The following question is considered: at which pressure is a volume per atom of 11.468 Å³ obtained for GaN (wurtzite), within 0.020 Å³? It is answered by calculations with PBE in VASP. The settings open to calculation are restricted to 0, 1.5, 3, 4.5 and 6 GPa.

At 0 GPa, the first run yields 11.755 Å³. The value obtained so far is too high. Since pressure lowers the volume per atom, the next run is made at 1.5 GPa, which gives 11.654 Å³. A straight line through the last two runs reaches the target at about 4.3 GPa. The nearest available setting is 4.5 GPa, which gives 11.466 Å³. The tolerance is thereby met, and no further runs are needed.

The complete set of runs discussed above is given in the table that follows, arranged in the order of execution.

```
pressure (GPa)  volume per atom (Å³)
0                             11.755
1.5                           11.654
4.5                           11.466
```